Here the biaxial strain in the (001) plane is varied until the calculated mean nearest-neighbour distance of TiSnPb2O6 (P4mm) lies within 0.0020 Å of 2.0364 Å. All runs use PBE in Quantum ESPRESSO 7.5. The available settings are -4.5, -3, -1.5 and 0 %, and runs at any other setting are not possible.

At 0 %, the starting point, the result is 2.0630 Å. The value obtained so far is too high. Because stretching a crystal usually moves its atoms apart, the search moves to -1.5 %, which gives 2.0463 Å. Drawing a straight line through the two most recent results puts the target near -2.4 %, so the next run uses the closest available setting, -3 %, and obtains 2.0372 Å. Since the result falls inside the tolerance, the search is complete after three runs.